The task is to find the strain along [100] under uniaxial stress at which Ge2SiN4 (I-42d) has a uniaxial stress of −4.245 GPa, within 0.500 GPa. Each trial is a MACE-MPA-0+D3(BJ) calculation in MACE. It should be borne in mind that the computations are limited to -3, -1.5, +1.5 and +3 %.

We begin at −3 % and obtain −5.186 GPa. It is known that more stretching needs more tensile stress. With the present result too low, that points us towards −1.5 %, and the calculation there gives −2.729 GPa. The search therefore ends without a setting that satisfies the tolerance. Settings −3 % and −1.5 % are neighbours and their results bracket −4.245 GPa, yet both miss it by too much. The best we can offer is −3 %, with −5.186 GPa, and a linear estimate puts the target at about −2.4 %.